For TiSnPb2O6 (P4mm), the density should reach 8.794 g/cm³, give or take 0.030 g/cm³. The setting varied is the pressure, and each run uses PBEsol in VASP. Runs are available only at the following settings: 0, 3, 6 and 12 GPa.

Starting at 0 GPa, the calculation gives 8.627 g/cm³.

So far the result is too low. It is known that pressure raises the density, which points the search toward 3 GPa. That run gives 8.811 g/cm³.

That is within the tolerance, so the search ends here.

An interpolation between the runs puts the point of exactly 8.794 g/cm³ at about 2.72 GPa.